# Finding the right strain along [0001] under uniaxial stress for a chosen density in Zn2Cd2SeS3 (R3m)

The task is to find the strain along [0001] under uniaxial stress at which Zn2Cd2SeS3 (R3m) has a density of 4.87 g/cm³, within 0.01 g/cm³, using Stillinger-Weber calculations in LAMMPS. Runs are possible at -1.5, 0, +1.5 and +3 %, and at no other settings.

The first run, at 0 %, gives 4.83 g/cm³.

It is well established that stretching a crystal usually lowers its density. Given that the current value is too low, -1.5 % is the natural next choice, and it yields 4.87 g/cm³.

This lands close enough to the target of 4.87 g/cm³, and the search stops there.